## Picking one of the crystals that contain tellurium by its maximum atomic spin moment

Task: which of 9 crystals that contain tellurium has a maximum atomic spin moment of 3.70 μB, within 0.04 μB? We calculate the maximum atomic spin moment with PBE in Quantum ESPRESSO, one candidate at a time. We already know the density of states near the Fermi level of every candidate from earlier calculations:

| candidate | DOS within 0.2 eV of the Fermi level (states/eV per atom) |
|---|---|
| MnZnTe2 (P-3m1) | 0.41 |
| MnCuTe2 (R-3m) | 0.32 |
| Ba2CoNiTe4 (P4mm) | 0.68 |
| Mn2TeS (R3m) | 0.50 |
| CrTe (NiAs type) | 1.23 |
| CrGeTe2 (Pnnm) | 0.26 |
| CrFeTe2 (Imm2) | 0.81 |
| Mn3CdTe4 (P-3m1) | 0.58 |
| MnCrTe2 (R3m) | 0.49 |

Earlier results for crystals that contain tellurium show a pattern. Those with a higher density of states near the Fermi level mostly have a smaller maximum atomic spin moment. This guides our choice.

We start with CrFeTe2. Its maximum atomic spin moment comes out as 3.27 μB. Too low. We move to a lower density of states near the Fermi level and choose Ba2CoNiTe4, whose density of states near the Fermi level is 0.68 states/eV per atom. The result is 0.44 μB. Ba2CoNiTe4 gives a result further from the target. This contradicts the rule of thumb. Other things besides the density of states near the Fermi level matter. We keep searching. With the result too low, a candidate with a lower density of states near the Fermi level is selected, namely CrGeTe2 at 0.26 states/eV per atom. It yields 3.71 μB. This is the crystal we were looking for.